Target formation energy: a search through crystals that contain scandium

Calculations with LDA in SIESTA were run on 11 crystals that contain scandium, one at a time, to find one whose formation energy reached -1.565 eV/atom within 0.100 eV/atom. Values of volume per atom from earlier calculations, one per candidate:

| candidate | volume per atom (Å³) |
|---|---|
| YSc3In2N6 (C2/m) | 12.01 |
| ScGe2SbTe5 (P3m1) | 28.02 |
| Sc2HgTe2S2 (R3m) | 27.18 |
| Sc3AlB2N6 (Cm) | 11.68 |
| Sc2Si2O7 (C2/m) | 11.12 |
| Sc2ZrNbAg4 (Pmm2) | 17.72 |
| ScHfW2Mo2 (Imm2) | 17.37 |
| ScSbTe2Se (R3m) | 27.38 |
| ScGeBiTe4 (R3m) | 29.33 |
| Y3Sc3InN7 (R3m) | 12.45 |
| YSc4N5 (Immm) | 11.55 |

Earlier results for crystals that contain scandium showed that those with a larger volume per atom mostly had a higher formation energy. This guided the choice of candidates.

First candidate: ScHfW2Mo2. Its formation energy came out as -0.070 eV/atom. To bring the value down toward the target, a smaller volume per atom was tried: Sc2Si2O7, at 11.12 Å³, which gave -3.571 eV/atom. The last result was below the target. Next was YSc3In2N6, chosen for its larger volume per atom of 12.01 Å³, and it gave -1.663 eV/atom. That matched the target of -1.565 eV/atom within the tolerance, and the search among crystals stopped here.